### Determination of the strain along [0001] under uniaxial stress that gives SiC (R3m) a specified band gap

The question considered here is the strain along [0001] under uniaxial stress at which SiC (R3m) attains a band gap of 2.27 eV, with a tolerance of 0.01 eV. Calculations with r2SCAN, carried out in VASP, are used to answer it. Calculations are available only at 0, +1.2, +2.4 and +3.6 %.

A first calculation at 0 % yields 2.37 eV.

A value that is too high at the very edge of the range leaves only one direction open. Accordingly, +2.4 % is tried next, with a result of 2.27 eV.

This lies within the tolerance, and no further runs are required.